# Matching a wanted minimum direct gap within a set of crystals with the spinel structure

We look for a minimum direct gap of 2.05 eV, within 0.20 eV, among 10 crystals with the spinel structure. Each candidate is calculated separately. The method is HSE06@PBE, the program GPAW. We did not relax the structures again. They had been relaxed with PBE before.

For each candidate we already know the mean atomic mass:

```
candidate  mean atomic mass (u)
Mg2SnO4                   33.05
K2WO4                     46.58
Na2WS4                    51.15
HgAl2Se4                  81.49
Na2WO4                    41.97
Na2WSe4                   77.96
Li2WO4                    37.39
Zn2SnO4                   44.78
Rb2WO4                    59.82
CaY2S4                    49.45
```

Earlier results for crystals with the spinel structure show a pattern. Those with a higher mean atomic mass mostly have a smaller minimum direct gap. We use this to choose the next candidate.

We start with HgAl2Se4. The result is 1.27 eV.

This is too low. So we pick a crystal with a lower mean atomic mass: Na2WSe4, with 77.96 u. It gives 2.11 eV.

The result is close enough to 2.05 eV, and the search stops here.